I looked for the thickness of a film with (010) faces at which WSiGe (Pmmn) has a mean nearest-neighbour distance of 2.584 Å, within 0.001 Å. The runs used PET-OMat-S in UPET 0.3.1. The calculations can only be done at 4, 8, 12 and 16 Å, so those are the values to pick from.

The first run, at 12 Å, gave 2.607 Å. The value was too high. With one point I didn't know the direction, so I tried 8 Å. That gave 2.594 Å.

The value moved the right way but didn't get there. So I pushed on to 4 Å, which gave 2.584 Å. This lies within the tolerance of the target. The search took three runs.